### Finding the pressure that gives K2TiMoO6 (P4/mmm) a target volume per atom

Which pressure brings the volume per atom of K2TiMoO6 (P4/mmm) to 11.616 Å³, within 0.050 Å³? Calculations with PBEsol in Quantum ESPRESSO can answer this. The available settings are limited to 0, 5, 10, 15 and 20 GPa, so the answer has to be taken from among these.

At 0 GPa, the calculation gives 11.915 Å³. At this point the result is too high. It is known that pressure lowers the volume per atom, so the search moves to 5 GPa. This gives 11.596 Å³.

This agrees with 11.616 Å³ within the tolerance, so no further runs are needed. An interpolation between the runs places 11.616 Å³ itself near 4.69 GPa.